Locating a crystal with a given elastic constant C44 among crystals that contain arsenic

For 12 crystals that contain arsenic, an elastic constant C44 of 29.92 GPa is sought, within 1.00 GPa. One candidate at a time is calculated, using PBEsol in VASP. The mean nearest-neighbour distance of each candidate is known from earlier calculations. The values are listed below.

```
candidate,structure,mean nearest-neighbour distance (Å)
Ga4SbAs3,P6_3mc,2.48
Al4SbAs3,P-43m,2.50
Ga4Sb2AsP,I-42m,2.47
MgHgPb2As4,I-4,2.65
In4AsP3,I-42m,2.56
Al4AsP3,P-4m2,2.38
BaAgAs,P6_3/mmc,2.91
GaB2SbAs2,I-4m2,2.21
In4SbAs2P,R3m,2.63
KSn2AsBr2,P-6m2,3.07
MgCd2AsP,P3m1,2.69
Ga3SbAs2,P3m1,2.48
```

The choice is guided by earlier results for crystals that contain arsenic. In these, a larger mean nearest-neighbour distance mostly went with a lower elastic constant C44.

1. For KSn2AsBr2, taken first, an elastic constant C44 of 19.03 GPa is found.
2. The result is too low. A smaller mean nearest-neighbour distance is therefore sought. BaAgAs is chosen (2.91 Å), and it gives 29.64 GPa.

This crystal meets the requirement. The search is finished after two runs.